The question is which of 16 crystals of space group Cm reaches a maximum zone-centre phonon frequency without LO shift of 730 cm⁻¹, within 20 cm⁻¹. I compute the candidates one by one with PET-OMAD-S in UPET.

The table gives the volume per atom of each candidate, taken from earlier calculations.

```
candidate     volume per atom (Å³)
Ta3NbCN3                    13.137
Ti3Mo3Si5                   14.852
Al4Ga2Sb3As3                25.714
Al7As3P4                    21.449
Ga4Te2SeS                   23.958
Ag2HgSnSe3S                 26.410
Na4Sb3Br3                   30.117
Ti3Mo3Ge5                   17.446
Al8AsP7                     21.314
Ti3Mo3C5                    10.825
Na2ZnSnSe3S                 24.866
YSc4InN6                    11.899
TaNbWP3                     15.018
Bi2Sb2P3Cl3                 28.133
Ge3TeSeS                    22.658
Ta5VN6                      10.902
```

In earlier results for crystals of space group Cm, the maximum zone-centre phonon frequency without LO shift mostly falls as the volume per atom rises, so a larger volume per atom points to a lower maximum zone-centre phonon frequency without LO shift. I picked candidates on that basis. Ta3NbCN3 comes first, and its maximum zone-centre phonon frequency without LO shift is 665 cm⁻¹. The last result falls short, so I turn to Ti3Mo3C5, whose volume per atom of 10.825 Å³ is smaller. This gives 738 cm⁻¹. This crystal meets the target of 730 cm⁻¹, which ends the search.